LuNbSiGeO8 (I-4m2): setting maximum zone-centre phonon frequency without LO shift by pressure

Search over pressure for LuNbSiGeO8 (I-4m2). Target maximum zone-centre phonon frequency without LO shift: 1018.2 cm⁻¹ ± 2.0 cm⁻¹. Method PBE, program unnamed. The grid of settings is fixed at 0, 2, 4 and 8 GPa, so every run has to use one of these.

The starting run, at 0 GPa, yields 994.6 cm⁻¹. Starting at an end of the range gave a value that was too low. That leaves settings on one side only. The next run uses 4 GPa and gives 1018.3 cm⁻¹. Close enough to the target of 1018.2 cm⁻¹. Search finished.